Matching a wanted mean nearest-neighbour distance within crystals that contain tungsten

I looked for a crystal among 13 crystals that contain tungsten whose mean nearest-neighbour distance is 2.7530 Å to within 0.0400 Å, computing one at a time with r2SCAN in VASP 6.6.1.

Candidates and their known mean atomic mass:

```
candidate         mean atomic mass (u)
W2MoN3 (Imm2)                       84
W3MoSi6Ge2 (Pm)                     80
AlWO4 (C2/m)                        46
Hf2WSiC4 (P3m1)                     77
CrWO6 (P4cc)                        41
W5Mo3 (R32)                        151
WSiO4 (Pnc2)                        46
WMo5 (C2/m)                        111
MgCdWGeO6 (R3)                      49
Nb3WC2 (Cm)                         81
TaWMo3 (Cm)                        131
WMoN2 (P-3m1)                       77
TaWMo2Si8 (Pmmm)                    65
```

Among crystals that contain tungsten, those with a higher mean atomic mass have mostly had a larger mean nearest-neighbour distance in earlier results. That guides which candidate to try.

The first candidate is CrWO6, with a mean nearest-neighbour distance of 1.7305 Å. Fell short. Next, TaWMo3, whose mean atomic mass is higher at 131 u, gives 2.7279 Å. So this one matches 2.7530 Å, and the search ends here.